**A crystal with the wanted density, picked from crystals of four elements**

Goal: find which of 11 crystals of four elements has a density of 11.550 g/cm³, within 0.200 g/cm³. We calculate the density one candidate at a time with PBEsol in GPAW. The candidates with their known mean atomic mass:

| candidate | structure | mean atomic mass (u) |
|---|---|---|
| MnHgTeSe | P3m1 | 115.5 |
| InCuAgAu | P4/mmm | 120.8 |
| Al4NiPtRu2 | P4/mmm | 70.5 |
| TiAlIrRu | F-43m | 92.0 |
| WMoTeO9 | P3m1 | 45.9 |
| PdPtIr2Si4 | Pm | 99.8 |
| BaSrZr2O6 | Fm-3m | 50.3 |
| Cs2CdHgBr6 | P-3m1 | 105.8 |
| Sc2ZrHf5N2 | Amm2 | 110.2 |
| ZrTiCo4Si4 | C2/m | 48.7 |
| ZrHfTi2Si4 | Pmmm | 59.7 |

Earlier work on crystals of four elements suggests a rule of thumb: where the mean atomic mass is higher, the density is mostly higher too. We follow it here.

1. First candidate: Al4NiPtRu2, with a density of 8.909 g/cm³.
2. Below target. Next is PdPtIr2Si4, with a higher mean atomic mass (99.8 u). Result: 11.459 g/cm³.

That matches 11.550 g/cm³ within the tolerance, so this is our crystal.